At which thickness of a film with (11-20) faces does the mean nearest-neighbour distance of CoPt (R-3m) reach 2.5041 Å, to within 0.0005 Å? Calculations with PBE in the unnamed plane-wave code can answer that. The search is confined to 4.1, 5.4, 6.8 and 8.1 Å, as these are the only settings at which runs can be made.

At 6.8 Å, the starting point, the result is 2.5347 Å. The value is above the target. With a single point the direction is unclear, so the next run is at 8.1 Å, giving 2.5418 Å. Moving that way only made things worse. On the other side, at 4.1 Å, the value is 2.5042 Å. With that, the target of 2.5041 Å is met within the tolerance after three runs.